Using LDA in FLEUR, I searched for the biaxial strain in the (0001) plane that gives BP (P6_3/mmc) a minimum direct gap of 0.781 eV, within 0.004 eV. All structures come from an earlier relaxation with r2SCAN+rVV10. Runs were possible only at -1.5, -0.75, 0, +0.75 and +1.5 %, so the answer is limited to these settings.

The first run, at 0 %, gives 0.759 eV. Too low so far. Since a single run does not fix the direction, I run at +1.5 % as well and get 0.798 eV.

A linear estimate gives about +0.85 %. The nearest setting to that is +0.75 %, where the result is 0.780 eV. That is close enough to the target of 0.781 eV, and the search ends here.